Screening crystals of space group Amm2 for a given minimum direct gap

Using r2SCAN in VASP 6.6.1, we calculate the minimum direct gap of 9 crystals of space group Amm2 one by one until a value of 1.071 eV, within 0.100 eV, is found. For each candidate, the volume per atom from earlier calculations is given below.

| candidate | volume per atom (Å³) |
|---|---|
| Al8Sb6AsP | 27.37 |
| In4As3P | 27.78 |
| TlSbF8 | 13.74 |
| Ca2TaBiO6 | 21.16 |
| KLaTi2O6 | 11.97 |
| SrTi3Pb2O9 | 12.35 |
| ZrTiGe2O6 | 13.33 |
| Ba3SrHf2O8 | 16.25 |
| Ga4As3P | 22.08 |

Earlier results for crystals of space group Amm2 show that those with a larger volume per atom mostly have a smaller minimum direct gap. This guides the choice of candidates. The first candidate is SrTi3Pb2O9, with a calculated minimum direct gap of 2.699 eV. This is above the target, so a crystal with a larger volume per atom is next: Ca2TaBiO6, with 21.16 Å³. It gives 3.865 eV. The result for Ca2TaBiO6 moved away from the target, against the rule of thumb, so the volume per atom is not the only factor. The search continues. Being above the target, the result calls for a larger volume per atom. The next candidate, In4As3P at 27.78 Å³, gives 0.275 eV. From the last two results, a linear estimate suggests a volume per atom of about 26.31 Å³. Among the remaining crystals, Al8Sb6AsP (27.37 Å³) is closest, and its value is 1.062 eV. This crystal is therefore the one sought, found after four runs.